Task: find the biaxial strain in the (110) plane at which the minimum direct gap of RbBr (rock salt) reaches 6.095 eV, within 0.008 eV. Each run calculates the minimum direct gap with PBE0@PBE in GPAW. Before these calculations, each structure was relaxed with PBE. Each run must use one of the following settings: -1.5, 0, +1.5 and +3 %.

Starting at 0 %, the result is 6.067 eV. This is too low, and one run does not show which way to go, so a second run is made at +1.5 %. It gives 5.997 eV. Wrong direction. Switching to the other side, the run at −1.5 % gives 6.091 eV. This meets the target 6.095 eV within the tolerance. The search ends here, after three runs.